Which of 11 crystals that contain gold has a mean nearest-neighbour distance of 2.99 Å, within 0.02 Å? The mean nearest-neighbour distance is calculated with SCAN in VASP, one candidate at a time. The mean atomic mass is already known for every candidate:

```
candidate	mean atomic mass (u)
LiMgAuSn (F-43m)	87
AuSn4 (Ccce)	134
CdAu3 (Cu3Au type)	176
ScAuO2 (R-3m)	68
Ta3Au (Pm-3n)	185
Au2Pb (cubic Laves)	200
NiAuPdSn (P3m1)	120
MnAu4 (I4/m)	169
Au3AsSe3 (R3c)	129
AuIrGe2 (Pmn2_1)	134
ScAuTe2 (R-3m)	124
```

For crystals that contain gold, earlier results show that the mean nearest-neighbour distance is mostly larger where the mean atomic mass is higher. This helps in choosing which candidate to try. The first calculation, for AuSn4, gives 2.87 Å. Too low. The search moves to a higher mean atomic mass and takes MnAu4 (169 u). Its result is 2.82 Å. This is against the rule of thumb: MnAu4 lies further from the target. Other factors besides the mean atomic mass matter. The search continues. Since the value is too low, Ta3Au is chosen next for its higher mean atomic mass, 185 u. It gives 2.66 Å. For Ta3Au the value went the wrong way, contrary to the rule of thumb. The mean atomic mass alone does not decide the outcome, and the search continues. Since the value is too low, Au2Pb is chosen next for its higher mean atomic mass, 200 u. It gives 2.98 Å. This crystal meets the target, which ends the search after four runs.